The question is at which share of Pb replaced by Hg the density of SnPb3S4 (Cmmm) reaches 7.98 g/cm³, within 0.06 g/cm³, and PBEsol calculations in VASP are used to find it. Keep in mind that the available settings are limited to 0, 33.3, 66.7 and 100 %.

A first calculation at 33.3 % comes out at 7.53 g/cm³.
This falls short of the target, but one point alone does not tell the direction, so the next run is at 0 %. It gives 7.15 g/cm³.
A linear estimate from the last two results points to roughly 73 %. Running at 66.7 %, the nearest setting to that, gives 7.96 g/cm³.
That falls within the tolerance, so no further runs are needed.